Using r2SCAN+D3(BJ) in VASP, we calculate the effective electron mass of 10 crystals that contain phosphorus one by one until a value of 0.06 mₑ, within 0.01 mₑ, turns up. Before these calculations, the structures were relaxed with r2SCAN. Earlier calculations give the following values of minimum direct gap for the candidates:

\begin{tabular}{lrr}
\hline
candidate & structure & minimum direct gap (eV) \\
\hline
Al2AsP & R3m & 2.620 \\
In3SbP2 & I-4m2 & 0.296 \\
Ga3In2As4P & R3m & 0.386 \\
MgSiAsP & I2\_12\_12\_1 & 1.560 \\
AlIn5P6 & Cm & 1.390 \\
In6AsP5 & C222 & 0.865 \\
Al7Sb2P5 & R3m & 1.093 \\
MgPbAsP & I2\_12\_12\_1 & 0.464 \\
In3As2P & Pmm2 & 0.351 \\
MgSnAsP & I2\_12\_12\_1 & 1.358 \\
\hline
\end{tabular}

The choice is guided by earlier results for crystals that contain phosphorus, where a larger minimum direct gap mostly went along with a larger effective electron mass.

The first candidate is MgSiAsP, with an effective electron mass of 0.34 mₑ.

The last value is too high. A smaller minimum direct gap points to In3SbP2, at 0.296 eV, which gives 0.03 mₑ.

From the last two results, a linear estimate places the target at a minimum direct gap of about 0.418 eV. Among the candidates left, Ga3In2As4P with 0.386 eV is nearest. It gives 0.04 mₑ.

The result is below the target, which points to a crystal with a larger minimum direct gap. For MgPbAsP, with a minimum direct gap of 0.464 eV, the value obtained is 0.06 mₑ.

This crystal meets the target, and the search ends after four runs.